Which of 11 crystals that contain silver has a band gap of 0.421 eV, within 0.100 eV? The band gap is calculated for one candidate at a time, with HSE06 in VASP. Structure relaxation was done earlier, with PBEsol.

Each candidate's mean atomic mass is known beforehand, as listed below.

```
candidate	structure	mean atomic mass (u)
LiAgCl2	R3m	46.43
Cs2Ag4IBrCl4	Pm	87.16
AgBiO2	P4mm	87.21
Cd2CuAg3Sn2Se8	C2	92.57
LiAgTe	half-Heusler	80.80
NaAgAu2F8	I422	56.40
NaAgCl2	P4/mmm	50.44
Ga2AgAsSeS	C222_1	72.21
Ga4Ag2As2SeS3	C2	68.30
Ag2HgSnSe3S	Cm	100.50
Ag2S	Cmcm	82.60
```

In crystals that contain silver, the mean atomic mass and the band gap mostly move in opposite directions, as earlier results show. Those with a higher mean atomic mass thus tend to have a smaller band gap. This guided the search. First, LiAgCl2 is tried. It gives a band gap of 3.828 eV. The value is too high. The search moves to a higher mean atomic mass. Ag2HgSnSe3S, with 100.50 u, gives 0.452 eV. This crystal is therefore the one sought.